We want to find the biaxial strain in the (001) plane at which FeNi2MoP2 (Amm2) attains an in-plane stress of 2.2 GPa, to within 0.5 GPa. This is done with a series of calculations using SevenNet-0 in SevenNet 0.13.0. For this question we are restricted to runs at -2, -1, +1 and +2 %.

The search opens with a run at −1 %, and the result is −2.4 GPa.

The result up to this point is too low. It is known that more stretching needs more tensile stress, so the setting has to be shifted accordingly, and with +1 % the calculation gives 2.3 GPa.

That is within the tolerance around the target of 2.2 GPa, which brings the search to an end.